# Screening crystals that contain molybdenum for a target density

Among 14 crystals that contain molybdenum, we seek one with a density of 13.4 g/cm³ (within 0.3 g/cm³). Candidates are calculated singly, with r2SCAN+rVV10 in VASP 6.6.1, until one meets this.

The mean atomic mass is already known for every candidate and is listed in the table below.

| candidate | structure | mean atomic mass (u) |
|---|---|---|
| TaWMo | P3m1 | 153.58 |
| WMo2 | CdI2 type | 125.25 |
| Mo4Te5Se2S | Cm | 100.98 |
| AlRu2Mo | Heusler | 81.27 |
| TaMoS4 | P-6m2 | 67.52 |
| TaMoSn2S8 | Pmm2 | 64.23 |
| HfMoTeS3 | P3m1 | 83.04 |
| MoTe2 | P6_3/mmc | 117.05 |
| MoTeSe | Cm | 100.84 |
| MoF6 | Im-3m | 29.99 |
| NbMoSe4 | Cm | 84.12 |
| Nb2WMoS8 | Pmm2 | 60.17 |
| Ti2Nb2MoC5 | R-3m | 43.76 |
| WMo3Te4Se3S | Pm | 104.26 |

Since earlier results for crystals that contain molybdenum show the density mostly to be higher when the mean atomic mass is higher, the candidates are chosen with this in mind.

Starting with TaWMo, we obtain a density of 15.6 g/cm³. That is too high, so the next candidate is a crystal with a lower mean atomic mass: MoTe2, whose mean atomic mass is 117.05 u. It gives 7.5 g/cm³. That is too low, so the next candidate is a crystal with a higher mean atomic mass: WMo2, whose mean atomic mass is 125.25 u. It gives 13.3 g/cm³. That matches the target, 13.4 g/cm³, and the search ends here.